Finding the pressure at which SrSe (rock salt) attains a chosen lattice thermal conductivity at 300 K

This section concerns the pressure needed for the lattice thermal conductivity at 300 K of SrSe (rock salt) to reach 21.25 W/(m K), within a tolerance of 0.70 W/(m K). I ran PET-OMat-S calculations in UPET at successive settings. Calculations can be carried out only at the following settings: 0, 2, 4 and 6 GPa.

The first run, at 6 GPa, gave 25.12 W/(m K). Starting from an extreme setting gave a value that was too high. With every remaining setting on one side, 4 GPa was tried next, and the result was 20.93 W/(m K). This is close enough to 21.25 W/(m K) to fall within the tolerance, so no further runs were needed.